We search for the pressure that sets the minimum direct gap of CdS (zinc blende) to 2.20 eV within 0.01 eV. Each run uses G0W0@PBE in VASP 6.6.1. Before computing these properties, we relaxed each structure with PBEsol. Calculations are available only at 0, 2, 4 and 8 GPa.

We begin with 0 GPa, which gives 1.94 eV. At the edge of the available range, the first setting gives a value below the target. The search is thus restricted to one side. Setting 4 GPa is tried next and yields 2.09 eV.

The last two runs define a straight line. This line meets the target at about 6.9 GPa. We use 8 GPa, the nearest available setting, and obtain 2.20 eV. This is within the tolerance, so no further run is needed.